Sought is the biaxial strain in the (001) plane at which ScAlGa2N4 (P-42m) has a mean nearest-neighbour distance of 1.944 Å (within 0.001 Å). Calculations with PBEsol in VASP 6.6.1 are used for this. Runs may be carried out at -1, -0.5, 0, +0.5 and +1 %, and at no other settings.

A starting run at 0 % yields 1.942 Å. Because stretching a crystal usually moves its atoms apart, a value that is too low indicates on which side the next setting should lie. The setting +1 % was taken and yielded 1.946 Å. From a straight line through the last two results, the target is expected near +0.50 %. The run is made at +0.5 % and gives 1.944 Å. With this, the target of 1.944 Å is met within the tolerance, and the search is ended.